The elastic constant C12 of BaO (rock salt) depends on the pressure. We look for the pressure at which it equals 54.3 GPa, within 0.7 GPa. All runs use PBEsol in VASP. The allowed settings are 0, 1.5, 3 and 6 GPa, and no others.

Step 1: run at 3 GPa. The value is 55.8 GPa. The result is above the target. To learn which way the value moves, we run at 0 GPa. This gives 49.0 GPa.

The results at 0 GPa and 3 GPa bracket the target. The next run is at 1.5 GPa, between the two. This gives 52.5 GPa. No available setting meets the tolerance. The target 54.3 GPa falls between the results for 1.5 GPa and 3 GPa, which are neighbours. We report 3 GPa as the closest, giving 55.8 GPa. Linear interpolation puts the target near 2.3 GPa.